We want to find the biaxial strain in the (100) plane at which Zr3HfO8 (Pmm2) has a strain normal to the plane of -0.8 %, to within 0.2 %, using PET-OMat-S in UPET 0.3.1. Runs are only possible at the following settings: -2, -1, +1 and +2 %.

The first run, at -1 %, gives 0.8 %. Our current value is too high. Physics points the way here: a crystal that is stretched in a plane usually gets thinner across it. Following that, we moved to +1 % and obtained -0.8 %. This lies within the tolerance of the target, so the search ends here, after two runs.